Target: a maximum zone-centre phonon frequency without LO shift of 373 cm⁻¹, within 5 cm⁻¹. Candidates: 10 crystals that contain bromine. Each is calculated with PBEsol in GPAW 26.7.0, one at a time.

Earlier calculations give the mean nearest-neighbour distance for each candidate. These values are listed below.

| candidate | mean nearest-neighbour distance (Å) |
|---|---|
| In3Br2Cl (P-6m2) | 3.18 |
| KInBr2 (P-3m1) | 3.27 |
| NaYAsBr (P4/mmm) | 2.86 |
| Ag2SnBr6 (Fm-3m) | 2.80 |
| Rb3I2Br (P4/mmm) | 3.68 |
| CsPbBr3 (cubic perovskite) | 3.17 |
| Tl2BrF (P4/mmm) | 3.10 |
| Li2BrCl (P3m1) | 2.41 |
| K5Br2Cl3 (Immm) | 3.13 |
| CuAgBr2 (P3m1) | 2.48 |

The choice is guided by earlier results for crystals that contain bromine. In these, the maximum zone-centre phonon frequency without LO shift is mostly lower where the mean nearest-neighbour distance is larger. A first calculation on Rb3I2Br gives 99 cm⁻¹. To bring the value up, a crystal with a smaller mean nearest-neighbour distance is chosen. This is CuAgBr2 (2.48 Å), which gives 175 cm⁻¹. The value is below the target, so we pick a smaller mean nearest-neighbour distance. Li2BrCl has 2.41 Å and gives 373 cm⁻¹. This crystal is the one that was looked for.